## Screening crystals that contain lithium for a given electronic permittivity

The task is to find an electronic permittivity of 4.974, within 0.400, among 11 crystals that contain lithium. Candidates are calculated one at a time using PBE in Quantum ESPRESSO 7.5. The table lists the minimum direct gap for each candidate, taken from earlier calculations.

| candidate | minimum direct gap (eV) |
|---|---|
| LiNbS2 (P6_3/mmc) | 1.6 |
| LiCl (rock salt) | 6.3 |
| KLi6BiO6 (R-3m) | 1.5 |
| LiF (rock salt) | 8.9 |
| NaLiSe (half-Heusler) | 2.5 |
| LiC (Immm) | 3.6 |
| LiBeP (P4/nmm) | 1.6 |
| Li3Sb (P6_3/mmc) | 1.8 |
| KNaLi2Se2 (P4mm) | 2.2 |
| LiBeSb (P6_3/mmc) | 1.5 |
| Cs2LiLuCl6 (Fm-3m) | 5.4 |

Candidates are chosen using a trend seen in earlier results for crystals that contain lithium. Those with a larger minimum direct gap mostly show a lower electronic permittivity. The first candidate is Li3Sb, and its electronic permittivity comes out as 8.266. The result exceeds the target. We move to a larger minimum direct gap and take LiC (3.6 eV), which yields 3.304. Linear estimate from the last two results: a minimum direct gap of about 3.0 eV. The nearest remaining candidate, NaLiSe at 2.5 eV, gives 4.077. Since the value is below the target, we turn to KNaLi2Se2, with a smaller minimum direct gap of 2.2 eV. It returns 4.314. The search ends without a match. From the results so far and the rule that guided the search, the wanted crystal should have a minimum direct gap between 1.8 eV and 2.2 eV, but none of the untried candidates lies in that range. The closest result was that of KNaLi2Se2, at 4.314.